### Finding the biaxial strain in the (001) plane that gives Ge (P4_32_12) its desired band gap

The aim here is to find the biaxial strain in the (001) plane at which Ge (P4_32_12) attains a band gap of 1.04 eV, to within 0.01 eV. The answer comes from calculations with HSE06, run in VASP 6.6.1. Calculations are available only at the following settings: -0.5, 0, +0.5 and +1 %.

Starting at +1 % gives a value of 0.92 eV.

The search began at the very edge of the available settings, and that first result fell short. The next step was therefore +0.5 %, and it produced 0.97 eV.

Drawing a straight line through the last two points places the target near −0.20 %. The run is made at 0 %, the nearest possible setting, and returns 1.01 eV.

On a linear estimate from the last two runs, the target lies near −0.38 %. The nearest setting on offer is −0.5 %, with a result of 1.04 eV.

That meets the target: at −0.5 %, the value is 1.04 eV, and the search ends after four runs.